## A worked search: elastic constant C12 across crystals of space group Fm-3m that contain nitrogen

Which crystal should we pick? The candidates are 8 crystals of space group Fm-3m that contain nitrogen. The goal is an elastic constant C12 of 30 GPa, within 4 GPa. We compute the elastic constant C12 of each candidate separately, with MACE-MPA-0 in MACE 0.3.16. Before we start, here is the volume per atom of each candidate, taken from earlier calculations.

```
candidate  volume per atom (Å³)
Ga8PN7                     10.7
Mg2Sc6N                    21.5
Sc7ZrN8                    11.6
Ni8CN                      10.2
Ca6AuSiN2                  22.5
Ca6SiBiN2                  23.7
Co8CN                      10.1
Mn8CN                      10.6
```

Among crystals of space group Fm-3m that contain nitrogen, a larger volume per atom mostly goes with a lower elastic constant C12. This guides our choice.

We start with Sc7ZrN8. The result is 101 GPa.

Since the value exceeds the target, the next candidate should have a larger volume per atom. This is Ca6AuSiN2, at 22.5 Å³, which yields 36 GPa.

A linear estimate from the last two results points to a volume per atom near 23.5 Å³. The closest remaining candidate is Ca6SiBiN2, with 23.7 Å³. Its result is 28 GPa.

This crystal is the one we were looking for.